# Dependence of the lattice parameter c of ZrTa3Nb4N8 (P3m1) on the pressure and choice of a working point

Target: a lattice parameter c of 22.3315 Å for ZrTa3Nb4N8 (P3m1), within 0.0100 Å, reached by adjusting the pressure. Method: r2SCAN, in VASP. We can perform runs at 0, 3, 6, 9 and 12 GPa, but at no other settings.

Starting at 0 GPa, the result is 22.3988 Å. The present result is too high, and pressure usually shortens the lattice parameters. This points to 6 GPa as the next setting. There the value comes out at 22.2658 Å. A linear estimate from the last two points puts the target near 3.0 GPa, so the run is made at 3 GPa, the closest setting available, and gives 22.3309 Å. That is within the tolerance, and no further run is needed.